**Tuning the band gap of KYS2 (R-3m) by biaxial strain in the (0001) plane**

We seek the biaxial strain in the (0001) plane for which the band gap of KYS2 (R-3m) equals 2.17 eV within 0.01 eV. The calculations are done with PBEsol using VASP. Runs were possible only at the settings -1.5, -0.75, 0, +0.75 and +1.5 %.

The first run, at +0.75 %, gives 2.22 eV.

The value exceeds the target. A second run at +1.5 % is needed to find the direction. It yields 2.27 eV.

A linear estimate from the last two points puts the target near 0.00 %. We run at 0 %, the closest setting available. The result is 2.17 eV.

This is close enough to the target value of 2.17 eV. The search therefore ends.